### Finding a crystal with a set bulk modulus among crystals that contain arsenic

Goal: find, among 8 crystals that contain arsenic, a crystal whose bulk modulus is 79 GPa give or take 1 GPa. Method: PET-MAD-S 1.6+D3(BJ), code: UPET 0.3.1, one crystal per run. Before starting, it helps to have the volume per atom of each candidate at hand. These values come from earlier calculations:

| candidate | volume per atom (Å³) |
|---|---|
| AlGaIn4Sb2As4 (C2) | 28.130 |
| NbAlAs2Br2 (Pm) | 24.633 |
| Al4AsP3 (P-43m) | 20.792 |
| Al5In3As2P6 (C2) | 22.593 |
| Al4SbAs2P (Cm) | 23.473 |
| Al6SbAs4P (C222) | 23.158 |
| Al2GaIn2As5 (Pm) | 24.607 |
| Al3As2P (Cc) | 21.778 |

Among crystals that contain arsenic, a larger volume per atom mostly goes with a lower bulk modulus, according to earlier results. This tells us where to look first. First up is Al3As2P, with a result of 73 GPa. Since we fell short, we look for a smaller volume per atom. Al4AsP3, at 20.792 Å³, gives 79 GPa. That is close enough to 79 GPa, and this crystal is the one we were after.